The aim is to find the strain along [001] under uniaxial stress at which the minimum direct gap of Al3InN4 (Cm) comes to 2.251 eV, within 0.004 eV, using PBEsol calculations in VASP. The accessible settings are limited to -1, -0.5, 0, +0.5 and +1 %, and no intermediate values can be run.

A first run at 0 % yields 2.212 eV. To find the direction, a second run is made at +0.5 %, because the first value is too low. The result is 2.190 eV. Next, a linear estimate through the last two runs gives about -0.89 %, so the run is made at -1 %, the nearest available. It gives 2.253 eV. The search is complete, since this value is within the tolerance.